In search of the right biaxial strain in the (110) plane: the density of Ga2Pt (antifluorite)

At which biaxial strain in the (110) plane does the density of Ga2Pt (antifluorite) come to 10.679 g/cm³, within 0.020 g/cm³? I tried to answer this with PET-OMAD-S calculations in UPET 0.3.1. The settings available to me were limited to -2, -1, 0, +1 and +2 %.

The first calculation, at 0 %, comes out at 10.714 g/cm³.

So far the value was too high. It is well established that stretching a crystal usually lowers its density, so the next setting to try was +2 %, and it gave 10.584 g/cm³.

By a straight line through the last two points, the target should lie around +0.5 %. At +1 %, the nearest setting, the result is 10.636 g/cm³.

No available setting meets the target of 10.679 g/cm³ within the tolerance. It sits between the results for 0 % and +1 %, which are neighbours, and the nearer one is 0 % at 10.714 g/cm³. Interpolating linearly between the two puts the target at about +0.4 %.

For completeness, here are all the runs described above, in the order I made them.

\begin{tabular}{lr}
\hline
strain (\%) & density (g/cm³) \\
\hline
0 & 10.714 \\
2 & 10.584 \\
1 & 10.636 \\
\hline
\end{tabular}